### Matching a target surface energy within films that contain indium

Problem: which of 9 films that contain indium has a surface energy of 2.208 J/m², within 0.070 J/m²? The surface energy is calculated with PBEsol in the unnamed plane-wave code, one candidate at a time. Known mean nearest-neighbour distances of the candidates, from earlier calculations, are listed below.

| candidate | crystal structure | film | mean nearest-neighbour distance (Å) |
|---|---|---|---|
| ScInCu(11-20) | P6_3/mmc | 4.5 Å | 2.72 |
| InNiPdSb(100) | Pmn2_1 | 7.3 Å | 2.54 |
| Sc2AlInN4(010) | Cm | 7.8 Å | 2.05 |
| InSe(010) | Pnnm | 11.1 Å | 2.71 |
| InAlN2(11-20) | R-3m | 4.6 Å | 2.08 |
| Nb8In(110) | I4/mmm | 20.8 Å | 2.79 |
| InBi(101) | P4/nmm | 10.4 Å | 3.08 |
| Hf2In5(100) | P4/mbm | 15.3 Å | 2.97 |
| Y4InAgHg2(11-20) | R-3m | 10.3 Å | 3.08 |

To choose the next candidate, use the trend seen earlier for films that contain indium: those with a larger mean nearest-neighbour distance mostly have a lower surface energy. The search begins with ScInCu(11-20), which gives 1.384 J/m². To bring the value up, InNiPdSb(100) is taken next, since its mean nearest-neighbour distance is smaller (2.54 Å). The result is 1.180 J/m². The result for InNiPdSb(100) moved away from the target, against the rule of thumb, so mean nearest-neighbour distance is not all that counts. The search continues. To bring the value up, Sc2AlInN4(010) is taken next, since its mean nearest-neighbour distance is smaller (2.05 Å). The result is 2.429 J/m². From the last two results, a linear estimate points to a mean nearest-neighbour distance of about 2.14 Å. Of the remaining crystals, InAlN2(11-20), at 2.08 Å, is nearest. It gives 2.217 J/m². Since this result meets the target within the tolerance, this crystal is the answer.